For Au3Pd2Ir (C2/m), the biaxial strain in the (100) plane is sought that gives a density of states near the Fermi level of 0.88 states/eV per atom to within 0.01 states/eV per atom. Each setting is evaluated with PBEsol in VASP 6.6.1. Calculations are available only at -2.4, -1.6, -0.8 and 0 %, so the question can be answered only for these settings.

For the first run, at 0 %, the value obtained is 0.93 states/eV per atom. Because the opening run at the extreme end of the range already produced a value above the target, the search could move in one direction only. At -0.8 % the result was 0.91 states/eV per atom. Although the last step went the right way, it fell short, so the next run is made further on at -1.6 %. It yields 0.88 states/eV per atom. In total three runs were needed, as this result falls within the tolerance.